Which of 17 films with (10-10) faces reaches a surface energy of 3.2 J/m², to within 0.1 J/m²? Candidates are calculated in turn with PET-MAD-S 1.6 in UPET. Earlier calculations give the mean nearest-neighbour distance of each candidate, listed in the table below.

\begin{tabular}{lrrr}
\hline
candidate & crystal structure & film & mean nearest-neighbour distance (Å) \\
\hline
Ta5NbN6(10-10) & P-62m & 9.0 Å & 2.0398 \\
HfTa2C3(10-10) & P-3m1 & 8.3 Å & 2.0848 \\
AlP(10-10) & wurtzite & 10.0 Å & 2.3163 \\
TiTa2C3(10-10) & P-3m1 & 8.1 Å & 2.0552 \\
Mg2Cu3Si(10-10) & P6\_3/mmc & 12.9 Å & 2.5399 \\
ZnS(10-10) & wurtzite & 13.1 Å & 2.2884 \\
PtIr(10-10) & R-3m & 5.5 Å & 2.6228 \\
GaN(10-10) & wurtzite & 5.5 Å & 1.8427 \\
CuAuSn2(10-10) & P-3m1 & 14.9 Å & 2.6571 \\
Nb2N3(10-10) & P-3m1 & 10.4 Å & 1.8189 \\
Ga6SbAs5(10-10) & P31m & 12.1 Å & 2.4518 \\
Al6Cu2Ru(10-10) & P-3m1 & 3.5 Å & 2.4107 \\
NbSiC2(10-10) & P6\_3mc & 11.0 Å & 1.9138 \\
MoGe(10-10) & P6/mmm & 15.6 Å & 2.6144 \\
MgTe(10-10) & wurtzite & 8.0 Å & 2.7209 \\
InSb(10-10) & wurtzite & 8.1 Å & 2.7905 \\
HfGaNi(10-10) & P-62m & 11.8 Å & 2.5262 \\
\hline
\end{tabular}

The choice is guided by earlier results for films with (10-10) faces: in these, a larger mean nearest-neighbour distance mostly comes with a lower surface energy.

First, Al6Cu2Ru(10-10) is calculated, giving a surface energy of 1.7 J/m². The next candidate, Ta5NbN6(10-10), has a smaller mean nearest-neighbour distance of 2.0398 Å, chosen because the last result was too low. Its result is 3.2 J/m². Ta5NbN6(10-10) meets the target with 3.2 J/m², after two runs.